**The formation energy we want: a search through crystals that contain vanadium**

The question is which of 11 crystals that contain vanadium has a formation energy of -0.73 eV/atom, within 0.10 eV/atom. I calculate the formation energy with PBEsol in the unnamed plane-wave code, one candidate at a time. For each candidate, the mean atomic mass is already known. The table gives it.

<table>
<tr><th>candidate</th><th>structure</th><th>mean atomic mass (u)</th></tr>
<tr><td>V3Ru</td><td>Cmcm</td><td>63</td></tr>
<tr><td>VRu2WO8</td><td>Cmmm</td><td>47</td></tr>
<tr><td>VRu</td><td>CsCl type</td><td>76</td></tr>
<tr><td>Ta2VRu2N5</td><td>P-6m2</td><td>69</td></tr>
<tr><td>LuV4AgO12</td><td>P-1</td><td>38</td></tr>
<tr><td>Ti5VO10</td><td>Amm2</td><td>28</td></tr>
<tr><td>Ta5V</td><td>Cmmm</td><td>159</td></tr>
<tr><td>VNiAg</td><td>Imm2</td><td>73</td></tr>
<tr><td>TaVCN</td><td>P-6m2</td><td>64</td></tr>
<tr><td>TaVSi</td><td>P3m1</td><td>87</td></tr>
<tr><td>VNiSbO6</td><td>Cc</td><td>36</td></tr>
</table>

Earlier results for crystals that contain vanadium show that those with a higher mean atomic mass mostly have a higher formation energy, and I use that to guide the choice.

First comes VNiSbO6. Its formation energy is -1.48 eV/atom. Too low, so I move to a higher mean atomic mass. TaVCN has 64 u and comes out at -0.76 eV/atom. That is within the tolerance, so this is the crystal the search was for.